This entry searches for the biaxial strain in the (001) plane at which ZnS (zinc blende) has a minimum direct gap of 2.062 eV, within 0.010 eV. All runs use PBEsol in VASP. Runs are available only at 0, +0.8, +1.6 and +2.4 %.

First run: 0 %, giving 2.087 eV. The first run sat at an extreme setting and came out too high. That leaves settings on one side only. +0.8 % is next. It gives 2.018 eV. No setting meets the target. The target of 2.062 eV lies between the results for 0 % and +0.8 %, but neither is within the tolerance. The closest is 0 %, with 2.087 eV. A straight line between the two results reaches 2.062 eV at about +0.29 %.